For CoRuSi4 (P4/mmm), the question was at which pressure its volume per atom would equal 13.6 Å³, within 0.1 Å³. It was answered with PBE calculations run in the unnamed plane-wave code. The settings open to the runs were limited to 0, 4, 8 and 16 GPa.

The first run, at 0 GPa, gave 13.9 Å³.

The last value was too high. The next setting, 8 GPa, was taken from the side indicated by the fact that pressure lowers the volume per atom, and the run gave 13.3 Å³.

A linear estimate from the last two runs put the target at about 4.0 GPa, so the next run was at 4 GPa, the closest setting available. It gave 13.6 Å³.

This met the target within the tolerance. In all, three runs were made.